Here we search 10 crystals of space group Cmmm for one whose volume per atom comes to 12.807 Å³ within 0.600 Å³. Calculations with PBE in VASP are run for one candidate at a time. We do not need to calculate the mean atomic mass, because it is already known for all candidates, and the table lists it.

| candidate | mean atomic mass (u) |
|---|---|
| Pr11Mn4Hg9 | 148.96 |
| Mn2AlB2 | 31.70 |
| Zn5Co8B4 | 49.51 |
| MnNi9Pt2 | 81.11 |
| Sc2AlGa | 46.65 |
| InTl4AgH8 | 74.88 |
| HfTaNb2C4 | 74.16 |
| ErCoSi3 | 62.09 |
| RuSnSe4 | 89.28 |
| TaBi2SbO8 | 70.72 |

Among crystals of space group Cmmm, earlier results show that the volume per atom is mostly larger when the mean atomic mass is higher. This guided which candidate we tried. The first candidate is RuSnSe4, and its volume per atom comes out as 24.666 Å³. We need to bring the value down, so the next crystal should have a lower mean atomic mass. We pick Mn2AlB2 (31.70 u) and get 9.064 Å³. A linear estimate from the last two results points to a mean atomic mass of roughly 45.51 u. Among the crystals not yet calculated, Sc2AlGa is nearest at 46.65 u, and we obtain 19.203 Å³. At this point the search comes to an end. The rule and the results so far call for a mean atomic mass between 31.70 u and 46.65 u, but every candidate still untried lies outside that range. The closest value obtained was 9.064 Å³, for Mn2AlB2.